### A wanted mean nearest-neighbour distance for Zn3HgTe4 (P3m1), reached by changing the biaxial strain in the (11-20) plane

The mean nearest-neighbour distance of Zn3HgTe4 (P3m1) should reach 2.666 Å within 0.004 Å. The biaxial strain in the (11-20) plane is varied to find the point. Method: Stillinger-Weber, program: LAMMPS. Calculations can be done for -1.5, 0, +1.5 and +3 % and for no other settings.

At 0 %, the first calculation gives 2.656 Å. Current value: too low. Since stretching a crystal usually moves its atoms apart, the search moves toward +1.5 %. The run at +1.5 % gives 2.674 Å. Result: no available setting fits. The target of 2.666 Å falls between 0 % and +1.5 %. Neither result is within the tolerance. Best result: +1.5 %, with 2.674 Å. A straight line between the two would hit the target near +0.8 %.